The search concerns TaNbO5 (Pmn2_1): which biaxial strain in the (001) plane gives a strain normal to the plane of 1.43 %, within 0.30 %? It is carried out with LDA in VASP 6.6.1. No settings other than -3, -1.5, +1.5 and +3 % are available for runs.

First, +1.5 % is tried, giving −1.27 %.

The value so far is too low. Since a crystal that is stretched in a plane usually gets thinner across it, −3 % was run next. It gave 2.58 %.

A straight line through the two latest results meets the target at about −1.7 %. The setting −1.5 % is taken as nearest and gives 1.30 %.

With this, the target of 1.43 % is matched within the tolerance. The search ends here.